# Finding the biaxial strain in the (0001) plane at which ScInN2 (R-3m) reaches a chosen in-plane stress

For ScInN2 (R-3m), the question is what biaxial strain in the (0001) plane gives an in-plane stress of −9.3 GPa, within 0.8 GPa. Runs at different settings were calculated in MACE 0.3.16 with MACE-MPA-0. It should be kept in mind that runs are possible only at -2, -1, +1 and +2 %.

The search starts at −1 %, where the result is −4.3 GPa. At this stage the value is too high. Since more stretching needs more tensile stress, the search moved to −2 %, and the calculation there gave −9.1 GPa. Since this lies within the tolerance, no further runs are needed.